The search covers 15 crystals that contain rubidium. Target: a band gap of 3.39 eV, tolerance 0.20 eV. Each candidate is calculated separately with LDA in VASP. For each candidate, formation energy is already available from earlier calculations:

```
candidate     structure  formation energy (eV/atom)
RbKW2O6           Fm-3m                       -2.53
RbScCuN2          P-4m2                       -0.65
RbBr          CsCl type                       -1.99
RbC8             P6/mmm                       -0.06
RbZn2Al2         I4/mmm                        0.15
RbCd4P3            R-3m                       -0.18
RbGaCuP2          P-4m2                       -0.21
Rb4Ca3CdCl12      Im-3m                       -2.23
RbNaPb2Br6       P4/mmm                       -1.30
RbF           rock salt                       -2.88
Rb2TaNbO6        P4/mmm                       -2.94
Cs2RbTaO8         I-42m                       -1.77
Rb2TeBr3Cl3        Fmm2                       -1.41
Cs3RbWSeO6           P3                       -1.87
Rb2KTa3O9          P3m1                       -3.02
```

Within crystals that contain rubidium, earlier results link a higher formation energy to a smaller band gap in most cases. The selection relies on this.

RbC8 is calculated first. Its band gap is 0.00 eV. Since the value falls short of the target, RbBr is chosen next for its lower formation energy of -1.99 eV/atom. Result: 4.12 eV. By a linear estimate from the last two results, the target lies at a formation energy near -1.65 eV/atom. Cs2RbTaO8, at -1.77 eV/atom, is the closest remaining candidate and gives 3.40 eV. The target of 3.39 eV is met by this crystal, and the search stops here.